Target: a density of 8.749 g/cm³ ± 0.020 g/cm³ for LuAl2BiO6 (P4/mmm), by adjusting the pressure. Calculations: PBE, Quantum ESPRESSO. Settings available for runs: 0, 2.5, 5, 7.5 and 10 GPa. Intermediate values are not covered.

At 0 GPa, the calculation gives 8.530 g/cm³.

So far the result is too low. It is known that pressure raises the density, so 5 GPa is the next setting to try. It gives 8.739 g/cm³.

With 8.739 g/cm³ at 5 GPa, the target of 8.749 g/cm³ is reached after two runs.